The question is at which uniaxial strain along x the shortest interatomic distance of Hf (hcp) reaches 3.123 Å, within 0.001 Å. I answered it with r2SCAN calculations in the unnamed code. The set of possible settings is fixed: -2.5, -1.5, -1, -0.5 and 0 %.

Starting at 0 %, the result is 3.128 Å. So far the value is too high. The next setting follows from the fact that stretching a crystal usually moves its atoms apart, which points to −0.5 %. Its result is 3.123 Å. The value is acceptably close to 3.123 Å, so no further runs are needed.